**Biaxial strain in the (001) plane needed to reach a target in-plane stress in SiGe3O8 (Immm)**

We look for the biaxial strain in the (001) plane at which the in-plane stress of SiGe3O8 (Immm) equals -21.702 GPa, allowing a tolerance of 2.000 GPa. The answer comes from calculations with rigid-ion Morse in LAMMPS. Calculations are available only at the following settings: -3, -1.5, +1.5 and +3 %.

We begin at +1.5 %, where the calculation gives 9.309 GPa.

Because more stretching needs more tensile stress, a result that is too high tells us which side to search on. The next run uses -3 % and gives -22.927 GPa. This is close enough to -21.702 GPa to stop, after two runs in total.